### Adjustment of strain along [0001] under uniaxial stress to meet a minimum direct gap specification for Si5SnC6 (P3m1)

To find the strain along [0001] under uniaxial stress that brings the minimum direct gap of Si5SnC6 (P3m1) to 2.768 eV (within 0.005 eV), a series of GFN1-xTB calculations was run in tblite. Only the following settings can be checked: -4.5, -3, -1.5 and 0 %.

Run 1 was made at 0 % and gave 2.665 eV. The first run used the setting at one end of the range, and its value came out too low. Only settings on one side remain, so -1.5 % is next. It gives 2.713 eV. The next setting comes from a straight line through the last two runs, which hits the target at roughly -3.2 %. Nearest available is -3 %, with 2.749 eV. Not far enough yet. At -4.5 %, one step further, the result is 2.771 eV. The result meets the target (2.768 eV) within tolerance. Search complete.